For Si3PbC4 (P3m1), find the strain along [11-20] under uniaxial stress at which the minimum direct gap comes to 0.998 eV within 0.001 eV. Each run is a calculation with PBE in the unnamed code. Results can be obtained for -0.75, 0, +0.75 and +1.5 %, and for no other settings.

To begin, −0.75 % is tried, giving 0.905 eV. Result of the first run: too low, at an extreme setting. That leaves the settings on one side only. Next: 0 %, which gives 0.987 eV. Right direction, too short a step: +1.5 % is tried next and gives 1.002 eV. Drawing a straight line through the last two results puts the target at about +1.10 %, so +0.75 % is run next and gives 0.995 eV. As the target of 0.998 eV sits between the results of the neighbouring settings +0.75 % and +1.5 % and neither is within the tolerance, no setting fits. +0.75 % is the closer of the two, at 0.995 eV. Drawing a straight line between the two results, the target would be met at about +1.07 %.

For reference, here are all the runs in the sequence in which they were made.

```
strain (%)  minimum direct gap (eV)
−0.75                         0.905
0                             0.987
1.5                           1.002
0.75                          0.995
```